Which of the crystals that contain zirconium has the wanted elastic constant C33?

PET-OMat-S calculations in UPET 0.3.1, done one candidate at a time, are used to find which of 8 crystals that contain zirconium has an elastic constant C33 within 10.00 GPa of 186.44 GPa. The mean nearest-neighbour distance of each candidate is known from earlier calculations and is listed in the table below.

| candidate | mean nearest-neighbour distance (Å) |
|---|---|
| ZrTiAs2 (P-6m2) | 2.6260 |
| Zr3HfCN3 (R3m) | 2.2826 |
| ZrGa2Fe2 (I4/mmm) | 2.5267 |
| ZrZnCu2S4 (I-4) | 2.3414 |
| Zr2Ta3N5 (I4/mmm) | 2.2211 |
| Zr3N2 (R3m) | 2.2688 |
| MgZrCu2O4 (P-6m2) | 2.0692 |
| ZrWN2 (P6_3/mmc) | 2.2366 |

Earlier results for crystals that contain zirconium show that those with a larger mean nearest-neighbour distance mostly have a lower elastic constant C33, and we use this to guide the choice. We start with Zr3HfCN3, which gives 387.65 GPa. Because the last result is too high, the next choice is ZrGa2Fe2, a crystal with a larger mean nearest-neighbour distance (2.5267 Å). It gives 191.28 GPa. ZrGa2Fe2 meets the target with 191.28 GPa, after two runs.